**Searching among crystals of space group Pm that contain copper for a crystal with a prescribed maximum zone-centre phonon frequency without LO shift**

The aim of this numerical experiment is to find, among 10 crystals of space group Pm that contain copper, one whose maximum zone-centre phonon frequency without LO shift is 414.0 cm⁻¹ within 8.0 cm⁻¹. The maximum zone-centre phonon frequency without LO shift is calculated with SevenNet-l3i5 in SevenNet 0.13.0, one candidate at a time.

The following table lists the mean nearest-neighbour distance of each candidate, as known from earlier calculations.

```
candidate    mean nearest-neighbour distance (Å)
NiCu4Ag                                   2.5190
Cu4AgIr                                   2.5780
ZnCdCu2O4                                 2.0045
Cu4AgPt                                   2.5868
Mg3CdCu2Te6                               2.7259
Cu2AgGe                                   2.5751
CoCu4Ag                                   2.5324
Ni2Cu3AgSn2                               2.5879
Zr2CoCu                                   2.6822
AlCoCu                                    2.3743
```

For crystals of space group Pm that contain copper, earlier results indicate that a larger mean nearest-neighbour distance mostly comes with a lower maximum zone-centre phonon frequency without LO shift, so the next candidate is picked accordingly.

The search starts with Mg3CdCu2Te6, whose maximum zone-centre phonon frequency without LO shift is calculated to be 246.5 cm⁻¹. Since the result lies below the target, we turn to a crystal with a smaller mean nearest-neighbour distance, namely AlCoCu at 2.3743 Å. It gives 416.1 cm⁻¹. That agrees with the target of 414.0 cm⁻¹ closely enough, so this is the crystal in question, and the search stops.